The shear modulus of SnTe (rock salt) should come to 48.52 GPa, within 0.80 GPa. The question is which share of Sn replaced by Ge achieves this, and PBEsol calculations in GPAW 26.7.0 settle it. The calculations could be run only at 0, 25, 50, 75 and 100 %.

A first run at 0 % returns 32.25 GPa.

The first result, from an end of the range, was too low. All remaining settings lie on one side of it. The next choice is 50 %. That run returns 37.96 GPa.

The change went the right way without arriving. So the next run moves on to 100 %. It returns 48.39 GPa.

That is within the tolerance, so the search ends here.